The question is which biaxial strain in the (100) plane brings the volume per atom of Sr2HfRuO6 (I4/m) to 13.152 Å³, with a tolerance of 0.030 Å³. It is answered with MACE-MPA-0 calculations in MACE 0.3.16. Results can be obtained for -2, -1, 0, +1 and +2 %, and for no setting in between or beyond.

The first run, at +1 %, gives 13.405 Å³. The next run uses −1 % and gives 13.132 Å³. It was chosen because the value so far is too high and stretching a crystal usually gives it more volume. With this result the target of 13.152 Å³ is met within the tolerance, after two runs in total.